Using GPAW with PBEsol, several runs were made to find the pressure at which MgFePbH6 (F-43m) has a minimum direct gap of 0.335 eV, allowing a difference of 0.020 eV. Calculations can only be carried out at the following settings: 0, 4, 8 and 12 GPa.

The search starts at 0 GPa, where the result is 0.567 eV. Since the first result was too high and it came from the setting at the very end of the range, the search had to move in the only direction left. This led to 8 GPa, which gave 0.328 eV. This is within the tolerance of the target, so the search ends here. If the runs are interpolated, the setting for exactly 0.335 eV comes out as about 7.77 GPa.